Calculations at the PBE level in SIESTA are used here to find, one by one, which of 11 crystals that contain titanium has a density of 9.3 g/cm³, within 0.2 g/cm³.

The mean atomic mass is already known for each candidate and is listed below.

```json
[
  {"candidate": "Zr3TiN4 (Cmmm)", "mean atomic mass (u)": 47.2},
  {"candidate": "TiIrSi2 (Pmn2_1)", "mean atomic mass (u)": 74.1},
  {"candidate": "Ti7Nb (Im-3m)", "mean atomic mass (u)": 53.5},
  {"candidate": "HfTiCN (P4/mmm)", "mean atomic mass (u)": 63.1},
  {"candidate": "Ti4AlSiC2 (Pm)", "mean atomic mass (u)": 33.8},
  {"candidate": "Zr3Ti2N5 (I4/mmm)", "mean atomic mass (u)": 43.9},
  {"candidate": "TiCu (R-3m)", "mean atomic mass (u)": 55.7},
  {"candidate": "ZrTiPb2O6 (Amm2)", "mean atomic mass (u)": 64.9},
  {"candidate": "TiNbVN3 (C2/m)", "mean atomic mass (u)": 39.0},
  {"candidate": "TiNbRu2 (Heusler)", "mean atomic mass (u)": 85.7},
  {"candidate": "Mg2TiSnO6 (R3)", "mean atomic mass (u)": 31.1}
]
```

For crystals that contain titanium, earlier results indicate that density is mostly higher where mean atomic mass is higher. The search uses this to pick candidates.

Starting with Zr3Ti2N5, the calculation gives 6.4 g/cm³. The value lies below the target. A candidate with a higher mean atomic mass is needed. TiIrSi2, at 74.1 u, gives 8.1 g/cm³. Too low. Next is TiNbRu2, whose mean atomic mass of 85.7 u is higher, with a result of 9.2 g/cm³. With this result the crystal that was looked for has been found.